Searching crystals of space group I-4m2 that contain bromine for a target lattice parameter c

We seek, among 9 crystals of space group I-4m2 that contain bromine, a crystal whose lattice parameter c equals 11.834 Å to within 0.050 Å. Each candidate is computed in turn with PBEsol in VASP. Known values of mean atomic mass for all candidates are given in the following table.

```
candidate     mean atomic mass (u)
Ca4SbBr2N                     57.0
CsRbSnI4Br2                  111.6
CsKAgBiI4Br2                 115.6
CsRbSnI2Br4                  101.2
Zn4SbBr2N                     69.6
Cd4SbBr2N                     93.2
Mg4SbBr2N                     49.1
AlSnBrN2                      50.7
CsKAgBiI2Br4                 106.2
```

Earlier results for crystals of space group I-4m2 that contain bromine indicate that those with a higher mean atomic mass mostly have a smaller lattice parameter c, which is used to guide the search.

First in line is Zn4SbBr2N, with a lattice parameter c of 12.107 Å.

Next is Cd4SbBr2N, whose mean atomic mass of 93.2 u is higher. Its result is 12.807 Å.

For Cd4SbBr2N, the value departs from the target despite the guidance from mean atomic mass. Other factors evidently matter, and the search goes on. A higher mean atomic mass is needed, and CsKAgBiI4Br2 (115.6 u) is calculated next, returning 11.181 Å.

The linear estimate for mean atomic mass is about 106.6 u. Of the remaining candidates, CsKAgBiI2Br4 (106.2 u) is nearest and returns 11.837 Å.

Matching the target of 11.834 Å, this crystal is the one sought, found after four runs.